Finding the biaxial strain in the (0001) plane that gives TiPt6Si2 (P-6) a chosen density

We want the density of TiPt6Si2 (P-6) to come to 15.598 g/cm³, within 0.006 g/cm³, and ask which biaxial strain in the (0001) plane achieves this. The answer comes from PET-OMat-S calculations in UPET 0.3.1. The choice is restricted to -3, -2, -1 and 0 %, since these are the only settings at which a run can be made.

Our first calculation is made at -2 %. It gives 15.569 g/cm³.
So far the value is too low. Physics gives a clear hint here: stretching a crystal usually lowers its density. Following that hint, we move to -3 % and obtain 15.601 g/cm³.
That is close enough to the target of 15.598 g/cm³, so we stop.